## Locating a crystal of specified minimum direct gap among crystals that contain aluminium

Which of 13 crystals that contain aluminium has a minimum direct gap of 3.1 eV, within 0.3 eV? The minimum direct gap is calculated for one candidate at a time with PBE+D3 in CP2K.

Values of the volume per atom from earlier calculations are given for each candidate in the table below.

\begin{tabular}{lr}
\hline
candidate & volume per atom (Å³) \\
\hline
InAlN2 (R3m) & 13.172 \\
AlPbS2F (P4/mmm) & 17.782 \\
K2NaAlF6 (Fm-3m) & 14.019 \\
LiAlO2 (R-3m) & 7.979 \\
Al2GaN3 (P3m1) & 10.841 \\
AlBP2 (P3m1) & 15.909 \\
AlB3N4 (Imm2) & 10.197 \\
Al2SbAs (P3m1) & 26.436 \\
AlBAs2 (P3m1) & 18.403 \\
AlB5P6 (P-62m) & 17.150 \\
Al3Ga4As6P (I-4m2) & 22.982 \\
AlGa2InS6 (R3) & 19.172 \\
AlGa4As5 (R3m) & 23.295 \\
\hline
\end{tabular}

Within crystals that contain aluminium, earlier work shows that a smaller minimum direct gap is mostly found together with a larger volume per atom, and candidates are chosen accordingly.

The first candidate is Al3Ga4As6P, with a minimum direct gap of 0.9 eV. The result falls short of the target. The next candidate is therefore AlPbS2F, whose volume per atom is smaller at 17.782 Å³, and it yields 0.8 eV. Against expectation, the result for AlPbS2F is further off, and the volume per atom alone cannot be relied upon. With the result below the target, InAlN2 follows, having a volume per atom of 13.172 Å³, which is smaller. Its result is 0.5 eV. Contrary to the rule of thumb, InAlN2 lies further from the target, which shows that the volume per atom is not all that counts. With the result below the target, LiAlO2 follows, having a volume per atom of 7.979 Å³, which is smaller. Its result is 6.6 eV. The straight line through the two most recent results meets the target at a volume per atom of about 10.959 Å³. Nearest of the rest is Al2GaN3, at 10.841 Å³, with a result of 2.9 eV. This crystal meets the target within the tolerance and is the one sought, found after five runs.